Control of the density of Zr4GeO10 (I4/mmm) by pressure

The question was at which pressure the density of Zr4GeO10 (I4/mmm) comes to 6.36 g/cm³, within 0.01 g/cm³. We answered it with rigid-ion Morse calculations in LAMMPS. Calculations are available only at 0, 4, 8, 12 and 16 GPa.

A first calculation at 0 GPa yielded 6.20 g/cm³. So far the result is too low. It is known that pressure raises the density. The search therefore moves to 8 GPa. There the value is 6.36 g/cm³. This meets the tolerance. In total, the search required two runs.